For Ba2ZrSnO6 (P4/mmm), the question is at which biaxial strain in the (001) plane the strain normal to the plane reaches -1.193 %, within 0.100 %. Calculations with PBEsol in Quantum ESPRESSO answer it one run at a time. It helps to keep in mind that the calculations cover just -2.4, -1.2, +1.2 and +2.4 %, and nothing beyond these settings.

Starting at +1.2 %, the calculation returns -0.649 %. It is known that a crystal that is stretched in a plane usually gets thinner across it. Because the result obtained so far is too high, the next run uses +2.4 %, and it yields -1.248 %.

The target of -1.193 % has now been reached closely enough, and the search finishes after two runs. An interpolation between the runs suggests that the value would be exactly -1.193 % at about +2.29 %.